# Adjusting biaxial strain in the (0001) plane to reach a target maximum zone-centre phonon frequency without LO shift for Mg2ZnO3 (P-3m1)

The task is to find the biaxial strain in the (0001) plane at which Mg2ZnO3 (P-3m1) has a maximum zone-centre phonon frequency without LO shift of 606.37 cm⁻¹, to within 1.00 cm⁻¹. I use PBEsol in VASP for the runs. Runs are possible at -0.75, 0, +0.75 and +1.5 %, and at no settings outside this list.

The run at 0 % comes first and gives 614.66 cm⁻¹. Since the result is too high and one point does not show the direction, I add a run at -0.75 %. It yields 623.03 cm⁻¹. A linear estimate from the last two runs puts the target near +0.74 %, so I run at +0.75 %, the closest setting available. It gives 606.44 cm⁻¹. The value is within the tolerance, which completes the search in three runs.